**The density of GeSn2Te2Se (P-3m1) as a function of biaxial strain in the (10-10) plane: work so far**

Using LDA in SIESTA 5.4.2, we search for the biaxial strain in the (10-10) plane that brings the density of GeSn2Te2Se (P-3m1) to 6.476 g/cm³, accepting any result within 0.006 g/cm³. The available settings are -1.5, -1, -0.5 and 0 %, and any answer must come from this list.

The first run, at -0.5 %, gives 6.514 g/cm³. Our current value was too high. Physics helps here: stretching a crystal usually lowers its density. That fixes the side of the next setting, 0 %, and the run there gave 6.477 g/cm³. This lies close enough to the target value of 6.476 g/cm³, so no further runs are needed.